To find which of 15 gold-doped crystals has a change in volume per atom of 3.2 % within 0.1 %, I calculated the change in volume per atom for one candidate at a time with PET-OMat-S in UPET.

Here are the distances to the site's neighbours of the candidates, taken from calculations done before:

```
candidate	crystal structure	defect	mean distance to neighbours (Å)
LiPd2Ge	Heusler	Au-doped, cell of 32 atoms	2.67
Al2CuAg	P4mm	Au-doped, cell of 32 atoms	2.83
SiC	wurtzite	Au-doped, cell of 72 atoms	2.12
CoSi	P2_13	Au-doped, cell of 32 atoms	2.63
Li2CuO2	Immm	Au-doped, cell of 25 atoms	2.03
Ag	fcc	Au-doped, cell of 27 atoms	2.94
ZnBeSe2	I-42d	Au-doped, cell of 32 atoms	2.58
InAg	WC type	Au-doped, cell of 36 atoms	3.15
SrPd2Ge2	I4/mmm	Au-doped, cell of 25 atoms	2.63
Al3NiCu	P-3m1	Au-doped, cell of 30 atoms	2.69
SnPb2S3	P-3m1	Au-doped, cell of 24 atoms	2.88
ZrPd7As2	I4/mmm	Au-doped, cell of 30 atoms	2.87
Cu3Pt	Cu3Au type	Au-doped, cell of 32 atoms	2.70
Na3In2Ag	Fd-3m	Au-doped, cell of 24 atoms	2.97
PtN2	Pa-3	Au-doped, cell of 24 atoms	2.17
```

Earlier results for gold-doped crystals show that those with a larger distance to the site's neighbours mostly have a smaller change in volume per atom. That is a useful guide when choosing the next candidate.

For Au-doped Na3In2Ag, the first one tried, the change in volume per atom is −0.9 %. Too low. A smaller distance to the site's neighbours should help, so Au-doped SiC is next, with a distance to the site's neighbours of 2.12 Å, and it gives 1.1 %. That is too low, so the next candidate should have a smaller distance to the site's neighbours: Au-doped Li2CuO2, with 2.03 Å. It gives 3.2 %. So this crystal is the one, found after three runs.